## Selection of a crystal with a target maximum zone-centre phonon frequency without LO shift from crystals that contain gallium

Calculations with PBEsol in the unnamed plane-wave code are used to identify which of 10 crystals that contain gallium has a maximum zone-centre phonon frequency without LO shift of 334.7 cm⁻¹, within 10.0 cm⁻¹. The candidates are treated one at a time. Values of the volume per atom, known from earlier calculations, are tabulated below for all candidates.

```
candidate     structure  volume per atom (Å³)
Rb4TaGaF12        P-3m1                17.677
AlGa3Bi3P          Pmm2                28.460
GaIn3Sb4            R3m                33.118
GaCuO2              R3m                11.847
YSc2Ga2N5          R-3m                11.046
LuGaO3              R-3                11.484
GaP         zinc blende                20.110
Al2Ga2SnO8         C2/m                11.213
AlGa2As3           P3m1                22.714
GaInCu2S4           I-4                19.485
```

Among crystals that contain gallium, a larger volume per atom has mostly gone with a lower maximum zone-centre phonon frequency without LO shift in earlier results, and the search makes use of this.

1. For LuGaO3, the first candidate, the calculated maximum zone-centre phonon frequency without LO shift is 643.1 cm⁻¹.
2. As the value exceeds the target, the next candidate is chosen with a larger volume per atom. This is GaP (20.110 Å³), which yields 356.8 cm⁻¹.
3. Since the value is too high, a candidate with a larger volume per atom follows, namely AlGa2As3 with 22.714 Å³. The calculation gives 363.2 cm⁻¹.
4. For AlGa2As3, the result deviates further from the target, which the rule of thumb does not predict. Factors other than the volume per atom evidently contribute, and the search continues. Since the value is too high, a candidate with a larger volume per atom follows, namely AlGa3Bi3P with 28.460 Å³. The calculation gives 344.1 cm⁻¹.

The search is complete, since this crystal meets the target, 334.7 cm⁻¹.